I had 11 crystals of two elements and wanted one with a maximum zone-centre phonon frequency without LO shift of 148.57 cm⁻¹, give or take 6.00 cm⁻¹. Using r2SCAN in GPAW, I calculated the maximum zone-centre phonon frequency without LO shift for one candidate after another. I started from earlier calculations, which provide the volume per atom of every candidate, as listed below.

```
candidate             volume per atom (Å³)
BaAl4 (I4/mmm)                        23.7
MnFe (WC type)                        10.2
PbTe (NiAs type)                      35.2
GeTe (R3m)                            27.6
AgCl (rock salt)                      21.3
Ni3Au (Cu3Au type)                    12.4
TaCr (Cmmm)                           14.9
KCl (rock salt)                       31.0
Cd2Si (antifluorite)                  22.0
ZnNi (P4/mmm)                         11.6
NbGe (zinc blende)                    24.7
```

Earlier results offer a useful hint for crystals of two elements. Those with a larger volume per atom mostly have a lower maximum zone-centre phonon frequency without LO shift, so I chose with that in mind.

First up is ZnNi, with a maximum zone-centre phonon frequency without LO shift of 260.50 cm⁻¹.

Since the value is too high, I chose BaAl4, with a volume per atom of 23.7 Å³, which is larger. The result is 326.44 cm⁻¹.

The rule of thumb failed for BaAl4, whose result moved away from the target. So the volume per atom is only part of the picture, and I continued. Since the value is too high, I chose PbTe, with a volume per atom of 35.2 Å³, which is larger. The result is 107.99 cm⁻¹.

By a straight line through the last two points, the target should lie at a volume per atom near 33.1 Å³. I chose KCl (31.0 Å³) and got 149.89 cm⁻¹.

With this, the search is over: this crystal is the one I was after.